The question here is what pressure brings the density of InNiCu (P3m1) to 9.68 g/cm³, within 0.05 g/cm³. Runs with SevenNet-0 in SevenNet are used to find it. The settings covered by the runs are 0, 5, 10 and 15 GPa. No other settings can be checked with this data.

The first setting tried is 0 GPa, and the result is 9.01 g/cm³. The current value is too low, and pressure raises the density. The search therefore moves to 5 GPa, which gives 9.38 g/cm³. Following a straight line through the two most recent runs, the target would be met at roughly 9.1 GPa. At 10 GPa, the nearest setting, the result is 9.67 g/cm³. This meets the target of 9.68 g/cm³ within the tolerance. The search took three runs in total.